This search looked for a crystal among 11 crystals that contain bromine whose bulk modulus was 36.64 GPa to within 1.00 GPa. Each candidate was calculated separately with PBEsol in the unnamed plane-wave code. For each candidate, mean nearest-neighbour distance was available from earlier calculations and is shown here.

| candidate | mean nearest-neighbour distance (Å) |
|---|---|
| CuAgBr2 (P-4m2) | 2.4824 |
| RbGe2AsBr2 (P-6m2) | 2.9544 |
| MgZr2BrN3 (P4/mmm) | 2.2415 |
| K2Li3TlI3Br3 (Cm) | 2.9786 |
| Ca4BrClF6 (Pm) | 2.3558 |
| Ag5BrCl4 (I4/mmm) | 2.6960 |
| Cs12Br5Cl3O2 (R32) | 3.0884 |
| K4Br3Cl (Im-3m) | 3.3684 |
| Cs2AuPBr6 (P4/mmm) | 2.8079 |
| SrBiBrO2 (Cmcm) | 2.4838 |
| YCd2BiBr2O4 (Pm) | 2.2736 |

The choice was guided by earlier results for crystals that contain bromine: in most of them, a larger mean nearest-neighbour distance came with a lower bulk modulus. Starting with MgZr2BrN3, the result was 146.69 GPa. The value was too high. The search moved to a larger mean nearest-neighbour distance with Cs12Br5Cl3O2 (3.0884 Å), which gave 11.33 GPa. The last two results, joined by a straight line, suggested a mean nearest-neighbour distance of about 2.9300 Å. The next run was therefore for RbGe2AsBr2, at 2.9544 Å, and gave 36.06 GPa. This crystal was accepted as the one sought, which ended the search.